At which shear strain between [11-20] and [0001] does the mean nearest-neighbour distance of Al5CuAg4 (P-6m2) reach 2.7080 Å within 0.0020 Å? Determined by calculations with PET-MAD-S 1.6 in UPET 0.3.1. Only the settings 0, +1.12, +2.25 and +3.38 % are available for runs.

The first run, at 0 %, gives 2.7312 Å.

With the value from the extreme setting too high, the search moves inward to +2.25 %, which gives 2.7088 Å.

The search is complete after two runs, as this result lies within tolerance.